Which share of Si replaced by Ge gives Si3SnO8 (C2/m) a volume per atom of 9.731 Å³, allowing 0.040 Å³? The answer comes from calculations with rigid-ion Morse, run in LAMMPS. Runs can only be done at 0, 33.3, 66.7 and 100 %. Nothing in between is available.

A first run at 33.3 % gives a value of 9.454 Å³.

This is too low, and a single run does not show which way to go. A second run at 100 % gives 9.999 Å³.

Joining the last two results by a straight line gives about 67 % for the target. At 66.7 %, the nearest setting, the result is 9.726 Å³.

This lies within the tolerance, and the search ends.

For reference, the runs are collected here in the order in which they were carried out.

\begin{tabular}{lr}
\hline
share replaced (\%) & volume per atom (Å³) \\
\hline
33.3 & 9.454 \\
100 & 9.999 \\
66.7 & 9.726 \\
\hline
\end{tabular}